**SiO2 (P3_121): search over pressure for a target minimum direct gap**

Goal: a minimum direct gap of 6.192 eV (within 0.020 eV) for SiO2 (P3_121), to be reached by adjusting the pressure. All runs used LDA in VASP. The runs were limited to 0, 3, 6, 9 and 12 GPa. No other settings were possible.

First run at 6 GPa: 6.317 eV. Since the value was too high and one run gave no direction, the next run was placed at 0 GPa. Result: 6.043 eV.

From a straight line through the last two points, the target lay at about 3.3 GPa. At 3 GPa, the nearest available setting, the result was 6.199 eV. Target reached at 3 GPa with 6.199 eV, after three runs.